# Which of the crystals of space group R3m meets the elastic constant C11 requirement

Out of 16 crystals of space group R3m, one with an elastic constant C11 of 369.7 GPa is wanted, within 10.0 GPa. The elastic constant C11 of each candidate is calculated separately, with PET-OMat-S in UPET. For each candidate, the volume per atom has been calculated before. These values are collected in the table below.

```
candidate  volume per atom (Å³)
VInC2                      14.1
Ga4B3Sb7                   24.7
HfSeS                      24.7
KLaTeS                     34.2
MgZn3CdS5                  21.9
GaIn4P5                    25.3
ZrHf6C4N3                  12.2
CuHgTeS                    25.5
CoNi2Pt2                   13.0
ZnSnTeSe                   31.9
BaZrPCl                    25.8
GaInSbP                    28.3
Ga3InBBi5                  32.4
GeSnTeS                    27.2
K4CdAsP                    38.2
Si6SnPb                    24.3
```

Among crystals of space group R3m, a larger volume per atom has mostly gone together with a lower elastic constant C11 in earlier results, and the search uses this to choose the next candidate. The search begins with HfSeS. Its elastic constant C11 is 86.0 GPa. The result is below the target. We therefore move to a crystal with a smaller volume per atom, namely CoNi2Pt2 (13.0 Å³), which gives 371.6 GPa. This is the crystal the search was looking for.